At which biaxial strain in the (001) plane does the density of GeC7 (P-43m) reach 4.591 g/cm³, within 0.006 g/cm³? Calculations with GFN1-xTB in tblite answer this. Runs could be performed at -1, -0.5, 0, +0.5 and +1 % and at no other settings.

The search begins at +1 %, which gives 4.499 g/cm³. Here the value was too low, and stretching a crystal usually lowers its density. The next setting chosen on that basis was +0.5 %, giving 4.529 g/cm³. The last two runs, joined by a straight line, point to about -0.53 %. The closest available setting, -0.5 %, gives 4.591 g/cm³. Since this is within the tolerance of the target value, the search was complete after three runs.